We looked for the biaxial strain in the (100) plane at which TiSO5 (Pnma) has an in-plane stress of -2.633 GPa, to within 0.200 GPa, using PBE in VASP. The possible settings were -1.6, -0.8, +0.8 and +1.6 %, and runs were restricted to these.

We started at -0.8 %, which gave -1.293 GPa.

Because more stretching needs more tensile stress and the last result was too high, the next setting followed directly: -1.6 %. Its run gave -2.698 GPa.

The search ended at -1.6 %, where the value of -2.698 GPa met the target.